Among 8 palladium-doped crystals, the aim is to find one whose gap between filled and empty levels equals 0.7 eV to within 0.1 eV. Candidates are calculated one after another with HSE06 in the unnamed code. The table below lists the distance to the site's neighbours of every candidate, taken from earlier calculations.

```
candidate  crystal structure                      defect  mean distance to neighbours (Å)
PtS                 P4_2/mmc  Pd-doped, cell of 32 atoms                             2.33
MgO                rock salt  Pd-doped, cell of 54 atoms                             2.20
CdSiP2                 I-42d  Pd-doped, cell of 40 atoms                             2.39
SiO2                P4_12_12  Pd-doped, cell of 24 atoms                             1.89
BaNiO3                P6_3mc  Pd-doped, cell of 30 atoms                             1.98
ZnTe                wurtzite  Pd-doped, cell of 36 atoms                             2.64
ZrO2                P4_2/nmc  Pd-doped, cell of 48 atoms                             1.99
Hf3N4                  I-43d  Pd-doped, cell of 28 atoms                             2.37
```

Within palladium-doped crystals, earlier results link a larger distance to the site's neighbours to a smaller value of gap between filled and empty levels in most cases. The candidates are chosen accordingly. Starting with Pd-doped MgO, the gap between filled and empty levels is found to be 3.3 eV. Because the result is too high, Pd-doped ZnTe is calculated next. Its distance to the site's neighbours of 2.64 Å is larger, and it yields 0.0 eV. The result lies below the target. The search therefore moves to Pd-doped CdSiP2, whose distance to the site's neighbours is smaller at 2.39 Å, and obtains 1.0 eV. The search ends without a match. According to the results obtained and the rule guiding the search, the wanted crystal should have a distance to the site's neighbours between 2.39 Å and 2.64 Å, yet no candidate still untried falls in this range. The nearest value, 1.0 eV, belongs to Pd-doped CdSiP2.